This search goes through 12 crystals that contain lanthanum to find one with a volume per atom of 17.2 Å³, within 0.6 Å³. Candidates are calculated one by one with PBE, using VASP.

The table below lists the mean atomic mass of each candidate, which is already known.

| candidate | structure | mean atomic mass (u) |
|---|---|---|
| La6Mn6Si17 | I-43m | 57 |
| La2Sb | I4/mmm | 133 |
| La2MoSbS2 | P-4m2 | 93 |
| LaSc2FeO6 | R32 | 38 |
| K2LaLuS4 | C2/m | 65 |
| LaLuSc2O6 | R32 | 50 |
| La8Co2Rh3C12 | C2/m | 67 |
| LaIn6Ni7 | Ibam | 88 |
| La3Mn4Ni9B2 | P6/mmm | 66 |
| LaScAl2O6 | P-3m1 | 33 |
| LaNiBC | P4_1 | 55 |
| La2Cr7Ni | I4_1md | 70 |

For crystals that contain lanthanum, earlier results give a useful rule: when the mean atomic mass is higher, the volume per atom is mostly larger too. The choice below follows this rule. We start with La2Sb, which gives 32.9 Å³. This is too high, so the next candidate should have a lower mean atomic mass. We take La2Cr7Ni, whose mean atomic mass is 70 u. It gives 16.5 Å³. Too low. Following the rule of thumb, we pick LaIn6Ni7, with a higher mean atomic mass of 88 u. The result is 17.1 Å³. This matches the target of 17.2 Å³ within the tolerance, so this crystal is the one we are looking for.